## Finding the strain along [1-100] under uniaxial stress that gives Ga5In2P7 (R3m) a target band gap

The aim was a band gap of 1.265 eV for Ga5In2P7 (R3m), to within 0.020 eV, by adjusting the strain along [1-100] under uniaxial stress. The calculations used r2SCAN in VASP 6.6.1. Structural relaxation was carried out separately, with PBEsol, prior to these calculations. Runs are possible at 0, +1.5, +3 and +4.5 % and at no other settings.

At 0 %, the calculation gives 1.392 eV. With the first run at the end of the available range giving a value that is too high, all remaining settings lie on one side of it. Of these, +3 % is tried next and gives 1.106 eV. Linearly, the target would be reached at about +1.3 %. The nearest setting available is +1.5 %, and it yields 1.255 eV. This agrees with 1.265 eV within the tolerance, so no further runs are needed.

For reference, the table below lists all runs described above, in the order in which they were made.

```
strain (%)  band gap (eV)
0                   1.392
3                   1.106
1.5                 1.255
```